Among 10 crystals that contain indium, one with a volume per atom of 26.3 Å³ within 0.5 Å³ is the goal. We compute the volume per atom candidate by candidate with PBEsol in VASP.

The table below lists the mean atomic mass of each candidate, which is already known.

| candidate | mean atomic mass (u) |
|---|---|
| AlGaInSbN2 (Cm) | 60.2 |
| InCu7O4 (C2/m) | 52.0 |
| AlGa2InAs4 (I-42m) | 72.6 |
| ScGaIn2N4 (P-42m) | 50.0 |
| In2Ag (CdI2 type) | 112.5 |
| InAuTe (P6_3/mmc) | 146.5 |
| ZnIn2O4 (I4/mmm) | 51.3 |
| GaIn4As3P2 (Imm2) | 81.6 |
| YScInN3 (Cm) | 48.5 |
| In2B2SbP3 (Cmm2) | 58.2 |

The choice follows a trend from earlier results for crystals that contain indium: those with a higher mean atomic mass mostly have a larger volume per atom.

For the first candidate, AlGaInSbN2, the calculation gives 16.7 Å³. That is too low, so the next candidate has a higher mean atomic mass: In2Ag, at 112.5 u. It gives 21.8 Å³. Too low, so we pick a crystal with a higher mean atomic mass. The choice is InAuTe, at 146.5 u, which gives 26.6 Å³. With this result, the search has found the crystal it looks for.